# Search among crystals that contain tungsten for a target volume per atom

Among 11 crystals that contain tungsten, a crystal with a volume per atom of 15.5 Å³, within 0.2 Å³, is sought. Calculations with SCAN in VASP are carried out for one candidate after another.

The following table gives the known mean atomic mass of each candidate.

| candidate | structure | mean atomic mass (u) |
|---|---|---|
| HfNbW2C4 | Pmm2 | 85.9 |
| TaWN2 | P3m1 | 98.2 |
| TiWCN | Cm | 64.4 |
| Ta2WMoSi8 | Cmm2 | 72.2 |
| WMo7 | Im-3m | 106.9 |
| Al2W3Mo3 | R32 | 111.7 |
| Ru3W | Pmmm | 121.8 |
| TiNbW2C4 | Pmm2 | 69.6 |
| WMo2 | CdI2 type | 125.2 |
| NbW | CsCl type | 138.4 |
| CaWO4 | I4_1/a | 48.0 |

The choice was guided by earlier results for crystals that contain tungsten, in which the volume per atom is mostly larger where the mean atomic mass is higher. For the first candidate, CaWO4, a value of 12.9 Å³ is found. Since the value is too low, a candidate with a higher mean atomic mass is chosen. HfNbW2C4 (85.9 u) gives 11.2 Å³. For HfNbW2C4, the value moves away from the target, which shows that the mean atomic mass is not the only factor. The search is continued nonetheless. With the result too low, NbW is taken next, as its mean atomic mass of 138.4 u is higher. It gives 16.7 Å³. The straight line through the two latest results indicates a mean atomic mass of about 126.9 u. Among those left, WMo2, at 125.2 u, is nearest. It yields 15.5 Å³. The target 15.5 Å³ is thereby met, so this crystal was taken as the one looked for.